At what pressure does the lattice parameter c of Al8Co3Ni2Cu3 (Pmm2) reach 11.7314 Å, to within 0.0200 Å? This question is addressed here by calculations with SevenNet-0 in SevenNet. The set of settings at which calculations were possible is limited to 0, 5, 10 and 20 GPa.

The search begins at 0 GPa, where the value obtained is 12.1189 Å. At this stage the result is too high. It is known that pressure usually shortens the lattice parameters, and the search therefore moves to 10 GPa. This setting gives 11.8855 Å.

A straight line through the preceding two runs meets the target at approximately 16.6 GPa. Since 20 GPa is the nearest setting available, the calculation is made there, giving 11.7260 Å. This value meets the target of 11.7314 Å within the tolerance, so no further runs are required.